The question addressed by these r2SCAN+rVV10 calculations in VASP is at which pressure the lattice parameter a of Sb (Pm-3m) equals 3.051 Å, within a tolerance of 0.001 Å. Runs can be performed at 0, 0.5, 1 and 1.5 GPa, and at no settings in between.

Starting from 1 GPa, the first result is 3.059 Å. At this point the result is too high. It is known that pressure usually shortens the lattice parameters. This points the search toward 1.5 GPa, where the value is 3.051 Å. That value is close enough to the target of 3.051 Å, and no further runs are needed.